Calculations with r2SCAN in the unnamed code serve to determine the pressure at which SrZrAl2O6 (P4/mmm) reaches a lattice parameter a of 3.676 Å, within 0.002 Å. The accessible settings are limited to 0, 2, 4 and 6 GPa, and no intermediate values can be run.

Starting at 4 GPa, the result is 3.662 Å. It is known that pressure usually shortens the lattice parameters. With the current value too low, the search moves to 0 GPa, and the run returns 3.683 Å. A straight line through the last two runs reaches the target at about 1.3 GPa. The nearest available setting is 2 GPa, which gives 3.672 Å. The search ends without a match. Settings 0 GPa and 2 GPa are neighbours, and their results bracket the target of 3.676 Å, yet both fall outside the tolerance. Of the two, 2 GPa comes closest at 3.672 Å. Linear interpolation places the target at about 1.3 GPa.